Task: tune the biaxial strain in its plane until WMoS4 (single layer) has a band gap of 1.88 eV, within 0.03 eV. All runs are GFN1-xTB in tblite 0.8.0. The available settings are limited to -1, 0, +1 and +2 %, and the answer must be sought among these.

The first run, at 0 %, gives 1.69 eV.

That is too low, and one run doesn't show which way to go, so we tried +1 % next. It gives 1.48 eV.

A straight line through the last two runs hits the target at about −0.9 %. The nearest available setting is −1 %, which gives 1.90 eV.

That matches 1.88 eV within the tolerance. Search finished.